The aim here is to find the pressure at which the lattice parameter a of AlBAsN (R3m) equals 2.993 Å to within 0.001 Å. The calculations use rev-vdW-DF2 as implemented in VASP. Calculations are available only at 0, 0.5, 1 and 2 GPa.

The first run, at 1 GPa, gives 2.989 Å. It is known that pressure usually shortens the lattice parameters. Given a result that is too low, the search continued with 0 GPa, which gave 2.997 Å. A straight line through the previous two results crosses the target at about 0.50 GPa. Taking the nearest available setting, 0.5 GPa, yields 2.993 Å. This meets the target 2.993 Å within the tolerance, and no further run is needed.

The table below lists all runs described above in the order in which they were carried out.

| pressure (GPa) | a (Å) |
|---|---|
| 1 | 2.989 |
| 0 | 2.997 |
| 0.5 | 2.993 |